Target: a maximum zone-centre phonon frequency without LO shift of 150.06 cm⁻¹, within 30.00 cm⁻¹. The candidates are 14 crystals of space group C222. Their maximum zone-centre phonon frequency without LO shift is calculated one by one with SevenNet-l3i5 in SevenNet 0.13.0. The table below shows the mean nearest-neighbour distance for each candidate. These values come from earlier calculations.

<table>
<tr><th>candidate</th><th>mean nearest-neighbour distance (Å)</th></tr>
<tr><td>ZnBe2Cl6</td><td>2.057</td></tr>
<tr><td>GaAlSb2</td><td>2.852</td></tr>
<tr><td>Ta2NbSi6</td><td>2.584</td></tr>
<tr><td>TiCr2Ge6</td><td>2.579</td></tr>
<tr><td>InPd2Ge</td><td>2.677</td></tr>
<tr><td>Zr3HfO8</td><td>2.084</td></tr>
<tr><td>Ti3NbO8</td><td>1.974</td></tr>
<tr><td>AuBi8Sb</td><td>3.053</td></tr>
<tr><td>HfTa2Ge6</td><td>2.681</td></tr>
<tr><td>Ti2SnO6</td><td>1.831</td></tr>
<tr><td>ZrTi2NbO8</td><td>2.005</td></tr>
<tr><td>SnC2O6</td><td>1.447</td></tr>
<tr><td>Sn5Pb3</td><td>3.111</td></tr>
<tr><td>Al4Ni2Mo3</td><td>2.592</td></tr>
</table>

The candidates are crystals of space group C222. For such crystals of space group C222, earlier results link a larger mean nearest-neighbour distance with a lower maximum zone-centre phonon frequency without LO shift in most cases. The choice relies on this link.

A first calculation for Ta2NbSi6 gives 383.27 cm⁻¹.

Too high. The next pick is GaAlSb2, whose mean nearest-neighbour distance is larger, at 2.852 Å. The result is 210.80 cm⁻¹.

A linear estimate from the last two results points to a mean nearest-neighbour distance near 2.946 Å. The closest candidate left is AuBi8Sb, with 3.053 Å. Its result is 90.63 cm⁻¹.

After three runs, the search stops. The wanted crystal should have a mean nearest-neighbour distance from 2.852 Å to 3.053 Å. That follows from the results and the rule used so far. No candidate left to try lies in this interval. The closest result is that of AuBi8Sb, with 90.63 cm⁻¹.